**Matching a prescribed maximum zone-centre phonon frequency without LO shift within crystals that contain hafnium**

This section identifies which of 17 crystals that contain hafnium has a maximum zone-centre phonon frequency without LO shift of 335.7 cm⁻¹, within 20.0 cm⁻¹. The maximum zone-centre phonon frequency without LO shift is calculated for one candidate at a time with PET-OMat-S in UPET. Each candidate's volume per atom has been determined in earlier calculations. The values are as follows.

```
candidate    structure  volume per atom (Å³)
Hf4AlN3       P6_3/mmc                 13.76
Hf3NiSi4            Pm                 16.26
ZrHf3O8           C222                 14.25
HfNi2SnO6           R3                 11.52
Hf3Ti4TaSi8         Pm                 15.83
HfSiO4            Cmmm                 10.34
HfTi3Si8          Amm2                 14.92
Hf2Cu           I4/mmm                 18.69
Hf2TaC3           Immm                 12.03
ZrHfO4            C2/m                 14.37
HfNb2WN2          P4mm                 13.59
ZrHf3Si4          Pmm2                 17.91
HfTiC              R3m                 14.84
HfNi3Si3Ge          Pm                 13.78
HfTaNb2C4          R3m                 11.62
Hf2MnZnO6           R3                 12.19
HfGe5N8            I-4                 12.36
```

Earlier results for crystals that contain hafnium show that those with a larger volume per atom mostly have a lower maximum zone-centre phonon frequency without LO shift. This trend guides the choice of candidates. HfNi2SnO6 is taken first and gives 645.6 cm⁻¹. Since the result is too high, HfTi3Si8 is chosen next for its larger volume per atom (14.92 Å³). Its calculation yields 449.2 cm⁻¹. Following a straight line through the two most recent results leads to a volume per atom near 16.88 Å³. The next candidate is therefore Hf3NiSi4, at 16.26 Å³, giving 417.3 cm⁻¹. This is too high, so a crystal with a larger volume per atom is taken next: ZrHf3Si4, whose volume per atom is 17.91 Å³. It gives 346.2 cm⁻¹. This crystal thus meets the target of 335.7 cm⁻¹ within the tolerance and ends the search after four runs.